At what biaxial strain in the (0001) plane does GeSnTe2 (R-3m) reach a density of 6.456 g/cm³, within 0.010 g/cm³? Calculations with LDA in SIESTA 5.4.2 can answer that, as follows. Runs can be set up at 0, +1.2, +2.4 and +3.6 %, but not at any setting other than these.

Starting at +2.4 %, the calculation gives 6.383 g/cm³. So far the result is too low, and because stretching a crystal usually lowers its density, the search moves to 0 %. That run gives 6.537 g/cm³. Fitting a straight line to the last two runs gives roughly +1.3 %. Taking the nearest available setting, +1.2 %, the result is 6.453 g/cm³. That falls within the tolerance around the target, which ends the search.